Finding the pressure that gives Sc5Al3N8 (R-3m) a set density

At which pressure does the density of Sc5Al3N8 (R-3m) come to 4.40 g/cm³, within 0.01 g/cm³? We find out with PET-MAD-S 1.6 in UPET 0.3.1. We can run the calculation only at 0, 4, 8 and 12 GPa.

At 0 GPa the calculation gives 4.28 g/cm³. Our current result is too low. Because pressure raises the density, we choose 8 GPa next. That run gives 4.43 g/cm³. The target lies between the results at 0 GPa and 8 GPa. So we try 4 GPa, between the two. It gives 4.36 g/cm³. The target of 4.40 g/cm³ sits between the results of 4 GPa and 8 GPa, two adjacent settings. Neither is close enough. So the search stops here. The nearer one is 8 GPa, which gives 4.43 g/cm³. A straight line between them meets the target at about 6.3 GPa.